Our task concerns Ge (diamond). We look for the share of Ge replaced by Si at which its maximum zone-centre vibration frequency is 494.3 cm⁻¹, within 5.0 cm⁻¹. The calculations use PW91 and run in GPAW 26.7.0. Only the following settings can be chosen for a run: 37.5, 50, 75 and 100 %.

We begin at 75 %. The first run gives 477.4 cm⁻¹. The value falls short of the target. To learn which way to go, we need another point. At 50 % we obtain 401.4 cm⁻¹. The last step went the wrong way. So we move to the other side, to 100 %. It gives 503.5 cm⁻¹. No setting hits the target this time. The neighbours 75 % and 100 % give results on either side of 494.3 cm⁻¹. Neither is within the tolerance. The nearer one is 100 %, at 503.5 cm⁻¹. If we join the two results with a straight line, it reaches the target at about 91 %.